**The band gap of Li5PS4Cl2 (Amm2) as a function of strain along [010] under uniaxial stress**

In this example, runs with TPSS in Quantum ESPRESSO are made at different settings of strain along [010] under uniaxial stress until the band gap of Li5PS4Cl2 (Amm2) lies within 0.005 eV of 2.928 eV. The crystal structures were relaxed beforehand with r2SCAN. The setting can take only the values -1.5, -0.75, 0, +0.75 and +1.5 %, and each run uses one of these.

Starting at 0 %, the calculation gives 2.983 eV. The target is lower than this. A second run, at +0.75 %, is needed to see in which direction to proceed, and it gives 3.013 eV. From a linear estimate based on the last two runs, the target should be reached at roughly -1.38 %. The nearest available setting is -1.5 %, so the next run is made there. It gives 2.927 eV. This meets the target of 2.928 eV within the tolerance. The search is complete.

The table that follows summarizes every run above, ordered as performed.

| strain (%) | band gap (eV) |
|---|---|
| 0 | 2.983 |
| 0.75 | 3.013 |
| -1.5 | 2.927 |